**Search for a target ionisation energy among sheets that contain antimony**

The search seeks, among 8 sheets that contain antimony, one with an ionisation energy of 4.650 eV to within 0.020 eV, calculating each candidate in turn with PBE+D4 in VASP. Structural relaxation preceded the calculations and was done with PBE+D3(BJ). The table lists the band gap of each candidate as obtained in earlier calculations.

```
candidate,form,band gap (eV)
BiSb3Te4Se2,single layer,0.700
BiSbSe2I2,2 layers,1.401
BiSbTe3,single layer,0.886
Sb2Te3,2 layers,0.380
Sb2Se3,2 layers,0.734
BiSbS2I2,2 layers,1.525
Bi3SbTe6,single layer,0.920
Bi2Sb2Te3Se3,single layer,0.716
```

The choice is guided by earlier results for sheets that contain antimony, in which the ionisation energy is mostly higher where the band gap is larger.

Bi2Sb2Te3Se3 is taken first and gives 5.240 eV. The value is too high. Sb2Te3 is calculated next, because its band gap of 0.380 eV is smaller. The result is 4.647 eV. This crystal meets the criterion, and the search concludes after two runs.